Calculations with mBJ in VASP are used to search 12 crystals of three elements for one whose effective electron mass comes to 0.34 mₑ, allowing a deviation of 0.07 mₑ, with one candidate calculated at a time. The geometries were not relaxed anew here, but taken from an earlier relaxation with r2SCAN. Previous calculations supply the band gap of all candidates considered here, which are listed in the following table.

```
candidate  structure  band gap (eV)
HfTiO4            Pc            3.8
SnSiO4        I4_1md            4.2
Ge3SnO8         C2/m            3.2
SiSn3O8          R-3            2.7
Al2PN            R3m            0.4
ZrTi2O6         Immm            2.7
CdZnS2           R3m            2.9
Ca2Cl2O         Cmmm            4.8
In3As2P       Cmc2_1            0.9
ZrGe2O6         C222            6.5
Si2CO6            C2            8.8
Zn5Se2S3         R3m            3.0
```

For crystals of three elements, earlier results indicate that a larger band gap mostly comes with a larger effective electron mass. This relation is used to direct the search. The first crystal calculated is CdZnS2, which gives 0.26 mₑ. With the value too low, the next choice is Ge3SnO8, which has a larger band gap of 3.2 eV and gives 0.29 mₑ. The search therefore ends with this crystal, which matches the target of 0.34 mₑ after two runs.